Target for GaTe (single layer): a band gap of 1.03 eV, within 0.02 eV. I vary the strain along the line at right angles to a shortest lattice vector under uniaxial stress and calculate each setting with PBE in VASP 6.6.1. My calculations are restricted to 0, +1.5, +3 and +6 %, so the answer has to come from those runs.

The first setting I try is 0 %. Result: 1.42 eV. With the first run at an end of the range and its value too high, only settings on one side remain. I tried +3 % and got 1.26 eV.

Taking the last two points as a straight line puts the target at roughly +7.3 %, so I go to +6 %, the nearest setting. It gives 1.03 eV. The result matches the target of 1.03 eV closely enough, so I end the search.